Searching crystals of space group Pnma for a target effective hole mass

Among 11 crystals of space group Pnma, we look for an effective hole mass of 2.3 mₑ, within 0.1 mₑ. One candidate at a time, PBEsol calculations in VASP give the effective hole mass. Previous calculations supply the band gap for all candidates. We list them here.

<table>
<tr><th>candidate</th><th>band gap (eV)</th></tr>
<tr><td>BaF2</td><td>7.0</td></tr>
<tr><td>LaScS3</td><td>1.6</td></tr>
<tr><td>CaZrO3</td><td>2.3</td></tr>
<tr><td>Mg3AsN</td><td>1.5</td></tr>
<tr><td>La2TiO5</td><td>3.4</td></tr>
<tr><td>Ba2SnO4</td><td>2.8</td></tr>
<tr><td>YGaO3</td><td>4.0</td></tr>
<tr><td>K2ZrO3</td><td>3.8</td></tr>
<tr><td>MgZrO3</td><td>4.0</td></tr>
<tr><td>Ca3AsN</td><td>0.8</td></tr>
<tr><td>Sr3AsN</td><td>0.7</td></tr>
</table>

The choice of candidates follows earlier results for crystals of space group Pnma, in which those with a larger band gap mostly show a larger effective hole mass. We start with Ca3AsN, which gives 0.2 mₑ. The value falls short, and BaF2 (band gap 7.0 eV, which is larger) comes next, giving 2.3 mₑ. This crystal matches the target of 2.3 mₑ, and the search ends.